How the biaxial strain in the (001) plane was adjusted to set the volume per atom of CuAgGeS3 (Cm)

Our goal was a volume per atom of 19.28 Å³, within 0.02 Å³, for CuAgGeS3 (Cm). The question was which biaxial strain in the (001) plane gave this, and we found out by calculation with PBEsol in VASP 6.6.1. We restricted ourselves to -2.25, -1.5, -0.75 and 0 %, because no calculations could be carried out at any other setting.

We began with a run at 0 %, which gave 19.67 Å³. At this point the value was too high. We knew that stretching a crystal usually gives it more volume, so we chose -1.5 % as the next setting, on the side that this pointed to. It gave 19.43 Å³. A linear estimate from the last two runs put the target near -2.44 %. We used -2.25 %, the closest setting we could take, and obtained 19.29 Å³. This was within the tolerance, so the search stopped here.